Control of the volume per atom of NbWO5 (I4mm) through the pressure

I searched for the pressure at which the calculated volume per atom of NbWO5 (I4mm) equals 17.56 Å³ within 0.05 Å³. All runs used r2SCAN in the unnamed code. Only a fixed set of settings could be run, namely 0, 2, 4, 6 and 8 GPa.

A first run at 0 GPa resulted in 18.30 Å³. The last result was too high, and because pressure lowers the volume per atom, the following run used 4 GPa. It returned 17.81 Å³.

The last two runs, joined by a straight line, point to about 6.0 GPa. I therefore calculated at 6 GPa and obtained 17.56 Å³. Since this value lies within the tolerance, no further runs were needed, and the search took three runs in total.

The runs described above are listed below in the order in which I carried them out.

```
pressure (GPa)  volume per atom (Å³)
0                              18.30
4                              17.81
6                              17.56
```